# The maximum zone-centre phonon frequency without LO shift of crystals of space group I4/mmm and the choice of a candidate

Among 9 crystals of space group I4/mmm, one with a maximum zone-centre phonon frequency without LO shift of 400 cm⁻¹ to within 20 cm⁻¹ is sought. Each candidate in turn is calculated with SevenNet-l3i5 in SevenNet 0.13.0.

Previous calculations provide the volume per atom for all candidates.

```json
[
  {"candidate": "Ca2LiLaTi4O12", "volume per atom (Å³)": 11.787},
  {"candidate": "Hf2Cu", "volume per atom (Å³)": 18.720},
  {"candidate": "Cs2RbI3", "volume per atom (Å³)": 57.942},
  {"candidate": "Cs2RbBr3", "volume per atom (Å³)": 48.462},
  {"candidate": "Cd4CI4", "volume per atom (Å³)": 27.264},
  {"candidate": "Cs2RbCl3", "volume per atom (Å³)": 42.513},
  {"candidate": "CaCu2Si2", "volume per atom (Å³)": 16.302},
  {"candidate": "ZrMo2Si2", "volume per atom (Å³)": 16.687},
  {"candidate": "Al5Sn2", "volume per atom (Å³)": 19.934}
]
```

Earlier results for crystals of space group I4/mmm show that those with a larger volume per atom mostly have a lower maximum zone-centre phonon frequency without LO shift. This relation guides the choice among the candidates. Cs2RbI3 is taken first, with a result of 61 cm⁻¹. The result is too low. The next candidate therefore has a smaller volume per atom: Cs2RbCl3, at 42.513 Å³, which gives 125 cm⁻¹. Too low a result calls for a smaller volume per atom. The choice falls on Cd4CI4, whose volume per atom is 27.264 Å³, and it gives 399 cm⁻¹. This crystal is therefore the one sought, and the search ends.